### Search among crystals of space group P2_1/m for a given longitudinal speed of sound

Using MACE-MPA-0+D3(BJ) in MACE, the longitudinal speed of sound is calculated for candidates from 11 crystals of space group P2_1/m in turn until one lies within 0.2 km/s of 5.9 km/s. The mean nearest-neighbour distance of each candidate is known from earlier calculations and is listed below.

| candidate | mean nearest-neighbour distance (Å) |
|---|---|
| Ge2SnN4 | 1.867 |
| Sb4Te3S3 | 2.695 |
| CdBiBrO2 | 2.302 |
| La2Si2O7 | 1.765 |
| LuYO3 | 2.216 |
| BaCSIN | 2.086 |
| LaLuS3 | 2.721 |
| ScAlInN3 | 2.140 |
| HfGeO4 | 1.867 |
| Lu2Si2O7 | 1.721 |
| SiGeSnN4 | 1.807 |

The candidates are crystals of space group P2_1/m. For such crystals of space group P2_1/m, earlier results link a larger mean nearest-neighbour distance with a lower longitudinal speed of sound in most cases. The choice relies on this link.

The first candidate is BaCSIN, with a longitudinal speed of sound of 3.3 km/s. Below target. Next is La2Si2O7, chosen for its smaller mean nearest-neighbour distance (1.765 Å), with the result 5.7 km/s. The result matches the target of 5.9 km/s within the tolerance, so this crystal is the one sought.